We want to find the strain along [11-20] under uniaxial stress at which Sc3AlN4 (R-3m) has a mean nearest-neighbour distance of 2.178 Å, give or take 0.001 Å. To do so, we run calculations with PET-OMat-S in UPET. The calculations can only be carried out at a fixed set of settings, namely -1.5, -1, -0.5 and 0 %.

Starting at -0.5 %, the calculation returns 2.189 Å. It is known that stretching a crystal usually moves its atoms apart. Because the result obtained so far is too high, the next run uses -1 %, and it yields 2.183 Å. If the result changed in a straight line, the target would lie at about -1.42 %. The run at -1.5 %, the nearest available setting, gives 2.177 Å. The target of 2.178 Å has now been reached closely enough, and the search finishes after three runs.